The pressure at which Zr2HfNbO8 (P-4m2) reaches the lattice parameter a I was after

For Zr2HfNbO8 (P-4m2), I searched for the pressure that sets its lattice parameter a to 3.552 Å, within 0.004 Å, using PBEsol in GPAW. The settings available to me were limited to 0, 4, 8 and 12 GPa.

My first run, at 0 GPa, gives 3.562 Å.

So far the value was too high. It is well established that pressure usually shortens the lattice parameters, so the next setting to try was 8 GPa, and it gave 3.528 Å.

A straight line through the last two runs reaches the target at about 2.4 GPa. The nearest setting available is 4 GPa, and it gives 3.544 Å.

So the target of 3.552 Å cannot be hit with the settings on offer. It lies between the results for the neighbours 0 GPa and 4 GPa, neither within the tolerance. The best of the two is 4 GPa, with 3.544 Å. If the value changed in a straight line between them, it would reach the target at about 2.2 GPa.

I have gathered all of these runs in the table that follows, listed in the order I ran them.

```
pressure (GPa)  a (Å)
0               3.562
8               3.528
4               3.544
```